We want the thickness of a film with (110) faces at which SiN2 (Pa-3) has an electron affinity of 4.884 eV. A deviation of up to 0.004 eV is acceptable. The calculations use WC in GPAW. All crystal structures had been optimized with HSE06 before the calculations. The calculations are limited to the settings 4.7, 6.3, 7.9 and 9.4 Å.

The first run is at 7.9 Å. It gives 4.825 eV. That is too low. A single point does not show the trend. A run at 4.7 Å gives 4.896 eV. The target lies between the results at 4.7 Å and 7.9 Å. So we try 6.3 Å, which lies between them. It gives 4.886 eV. The result agrees with the target 4.884 eV within the tolerance. We stop after three runs.

The table below lists all runs described above. They appear in the order in which they were made.

| thickness (Å) | electron affinity (eV) |
|---|---|
| 7.9 | 4.825 |
| 4.7 | 4.896 |
| 6.3 | 4.886 |